**Finding a crystal with a given minimum direct gap among crystals of three elements**

The aim is to find, among 13 crystals of three elements, one with a minimum direct gap of 0.78 eV, within a tolerance of 0.08 eV. The calculations use LDA in VASP 6.6.1 and are done one candidate at a time. Earlier calculations provide the volume per atom for all candidates. They are collected here.

| candidate | structure | volume per atom (Å³) |
|---|---|---|
| HfSi2N4 | R3m | 9.877 |
| CdPbSe2 | R3m | 31.872 |
| ScGaN2 | C2/m | 10.131 |
| Li2P2C | I4/mmm | 22.726 |
| LiMgBi | half-Heusler | 24.711 |
| W2TeS3 | P3m1 | 18.726 |
| MgZn5S6 | P3m1 | 19.198 |
| Ba3Sn2As4 | P2_1/c | 31.546 |
| Cd5Te4S | R3m | 31.192 |
| In3AsP2 | I-4m2 | 25.674 |
| LaAlO3 | P-6m2 | 15.994 |
| TiSiC2 | P3m1 | 11.279 |
| Mg2PtO4 | Imma | 10.763 |

Among crystals of three elements, a larger volume per atom has mostly gone with a smaller minimum direct gap in earlier results. We use this to pick the next candidate.

First we calculate In3AsP2, which gives 0.24 eV.

The value lies below the target. The next candidate, MgZn5S6, has a smaller volume per atom of 19.198 Å³ and yields 2.24 eV.

A straight line through the two latest results meets the target at a volume per atom of about 23.925 Å³, so the next candidate is LiMgBi, at 24.711 Å³. It yields 0.65 eV.

A straight line through the last two results puts the target at a volume per atom of about 24.260 Å³. Of the remaining candidates, Li2P2C comes nearest (22.726 Å³), and it gives 0.81 eV.

So this is the crystal that was looked for, and no further candidates need to be checked.